The question: at which strain along [110] under uniaxial stress does the minimum direct gap of MgSiP2 (I-42d) reach 1.55 eV, within 0.01 eV? Calculations with r2SCAN in the unnamed plane-wave code answer it. Runs are available only at -2, -1, 0, +1 and +2 %.

The search starts at 0 %, which gives 1.62 eV. We are above the target. To learn the direction, a second run is needed. At −2 % it gives 1.70 eV. By a linear estimate, the target lies at about +1.8 %. The nearest setting available is +2 %, which yields 1.52 eV. A straight line through the last two runs reaches the target at about +1.3 %. The nearest available setting is +1 %. It gives 1.57 eV. No available setting meets the target of 1.55 eV. The neighbours +1 % and +2 % bracket it. Both results miss by more than the tolerance. The nearer one is +1 %, at 1.57 eV. Between the two, a straight line crosses the target near +1.4 %.

Below, each run appears once, in the order in which it was made.

| strain (%) | minimum direct gap (eV) |
|---|---|
| 0 | 1.62 |
| −2 | 1.70 |
| 2 | 1.52 |
| 1 | 1.57 |